**Finding the right strain along [010] under uniaxial stress for a chosen volume per atom in CsGaS2 (C2/c)**

At which strain along [010] under uniaxial stress does the volume per atom of CsGaS2 (C2/c) reach 33.297 Å³, within 0.020 Å³? Calculations with PBE in GPAW can answer this. Runs were possible at a fixed set of settings only. These were -1, -0.5, 0, +0.5 and +1 %.

The first run is at 0 %. It gives 33.138 Å³.

The current value is too low. Here the physics helps, since stretching a crystal usually gives it more volume. The next setting is therefore +0.5 %. It gives 33.217 Å³.

A linear estimate puts the target at roughly +1.01 %. We try +1 %, the nearest setting, and get 33.297 Å³.

That meets the target of 33.297 Å³, so the search is over.

All of these runs are collected in the table below. They appear in the order they were made.

| strain (%) | volume per atom (Å³) |
|---|---|
| 0 | 33.138 |
| 0.5 | 33.217 |
| 1 | 33.297 |